Value of strain along [0001] under uniaxial stress giving a required mean nearest-neighbour distance for Si7PbC8 (P3m1)

Which strain along [0001] under uniaxial stress gives Si7PbC8 (P3m1) a mean nearest-neighbour distance of 1.8959 Å, within 0.0010 Å? This is determined with LDA in GPAW. The available settings are limited to -0.75, 0, +0.75 and +1.5 %.

Starting at -0.75 % gives 1.8797 Å. The current value is too low. It is known that stretching a crystal usually moves its atoms apart. The next setting is therefore 0 %, giving 1.8878 Å.

Taking the last two runs as a straight line, the target falls at about +0.75 %. The closest setting available, +0.75 %, yields 1.8962 Å. This is within the tolerance. The search is complete after three runs.